# A target elastic constant C12 among crystals of three elements

Which of 11 crystals of three elements has an elastic constant C12 of 60 GPa, within 2 GPa? The elastic constant C12 is calculated with r2SCAN+D4 in VASP 6.6.1, one candidate at a time.

Each candidate's mean nearest-neighbour distance is known from earlier calculations and appears in the following table.

<table>
<tr><th>candidate</th><th>structure</th><th>mean nearest-neighbour distance (Å)</th></tr>
<tr><td>InB3N4</td><td>P-43m</td><td>1.7074</td></tr>
<tr><td>MgHgTe2</td><td>P3m1</td><td>2.8020</td></tr>
<tr><td>MgHgSe2</td><td>P3m1</td><td>2.5976</td></tr>
<tr><td>KCdSb</td><td>P4/nmm</td><td>3.1673</td></tr>
<tr><td>CsKSe</td><td>half-Heusler</td><td>3.5095</td></tr>
<tr><td>CsCdSb</td><td>P4/nmm</td><td>3.2516</td></tr>
<tr><td>K2IBr</td><td>P4/mmm</td><td>3.5376</td></tr>
<tr><td>CsKS</td><td>half-Heusler</td><td>3.3884</td></tr>
<tr><td>GaAlAs2</td><td>P3m1</td><td>2.4447</td></tr>
<tr><td>GaAlSb2</td><td>P3m1</td><td>2.6535</td></tr>
<tr><td>K4SeS</td><td>R-3m</td><td>3.2214</td></tr>
</table>

Within crystals of three elements, mean nearest-neighbour distance and elastic constant C12 mostly move in opposite directions in earlier results, with a larger mean nearest-neighbour distance giving a lower elastic constant C12. This guides which candidate comes next. The first calculation, for K4SeS, gives 13 GPa. The value falls short, so the next candidate has a smaller mean nearest-neighbour distance: MgHgSe2 (2.5976 Å), giving 45 GPa. The last two results, joined by a straight line, suggest a mean nearest-neighbour distance of about 2.3052 Å. Among the remaining crystals, GaAlAs2 at 2.4447 Å is closest. It gives 51 GPa. That lies below the target. Choosing a smaller mean nearest-neighbour distance leads to InB3N4, at 1.7074 Å, which gives 189 GPa. After four runs, the search ends without a match. The results and the search rule point to a mean nearest-neighbour distance between 1.7074 Å and 2.4447 Å, and none of the remaining untried candidates lies in that range. The closest was GaAlAs2, with 51 GPa.